The question here is which of 15 crystals of space group R3m has a band gap of 0.77 eV, within 0.03 eV. I calculated the band gap for one candidate at a time with SCAN in VASP. The geometry of each crystal comes from a prior relaxation with PBE+D3(BJ). The search draws on the known mean atomic mass of each candidate, given in this table.

| candidate | mean atomic mass (u) |
|---|---|
| SiPbSb2 | 119.70 |
| Sc2TeSe2 | 75.09 |
| MoSeS | 68.99 |
| NbS2 | 52.34 |
| GaSbTeSe2 | 95.41 |
| MgSiSb2 | 73.98 |
| Al2SeS | 41.25 |
| BiSbTe3 | 142.71 |
| Sc2HgTe2S2 | 87.12 |
| Hg2AsBr | 139.00 |
| ScAsTeSe2 | 81.08 |
| MoS2 | 53.36 |
| GaInSe2 | 85.62 |
| Hg2BiBr | 172.52 |
| Bi3SbS6 | 94.11 |

In earlier results for crystals of space group R3m, those with a higher mean atomic mass mostly had a smaller band gap. I relied on this when choosing the next candidate.

1. A first calculation for GaInSe2 gave 0.62 eV.
2. With the result too low, a lower mean atomic mass was called for, and MgSiSb2 (73.98 u) came next, giving 0.00 eV.
3. MgSiSb2 did not follow the expected trend, and its result lies further from the target. Factors other than the mean atomic mass evidently play a part. With the result too low, a lower mean atomic mass was called for, and Al2SeS (41.25 u) came next, giving 1.56 eV.
4. I estimated the required mean atomic mass at about 57.82 u with a straight line through the last two points. MoS2, at 53.36 u, was the closest match left and gave 0.87 eV.
5. As the result was above the target, the next candidate needed a higher mean atomic mass. MoSeS, with 68.99 u, gave 0.78 eV.

Its value matches the target of 0.77 eV within the tolerance, so this is the crystal I was looking for.